### Identification of a crystal with a specified shear modulus among crystals that contain caesium

For 10 crystals that contain caesium, the task is to find one whose shear modulus equals 7.1 GPa within 0.5 GPa, by calculating the shear modulus of single candidates in the unnamed code with r2SCAN. The following values of formation energy were taken from earlier calculations on the candidates.

```
candidate     structure  formation energy (eV/atom)
CsScWMoO8          P3m1                       −2.65
CsMgBi           P4/nmm                       −0.63
CsRb3F4           Pm-3m                       −2.86
CsScMo2O8         P-3m1                       −2.60
CsBa2AsBr2        P-6m2                       −1.91
Cs3Rb2Ca2As3       Imm2                       −0.72
Cs2TaNbO6        P4/mmm                       −2.55
CsRbSnCl6         F-43m                       −1.78
Cs2GePbI6         Fm-3m                       −1.19
Cs3RbH4           Pm-3m                       −0.26
```

The choice of candidates is guided by earlier results for crystals that contain caesium, in which a higher formation energy mostly goes with a lower shear modulus. CsScMo2O8 was calculated first and yielded 19.3 GPa. Since the value was above the target, CsBa2AsBr2 was tried next, with a higher formation energy of −1.91 eV/atom. The result was 11.2 GPa. A linear estimate from the last two points places the target near a formation energy of −1.56 eV/atom. The closest remaining candidate is CsRbSnCl6, at −1.78 eV/atom, which yielded 7.0 GPa. This crystal reproduces 7.1 GPa within the tolerance and is therefore the one that was looked for.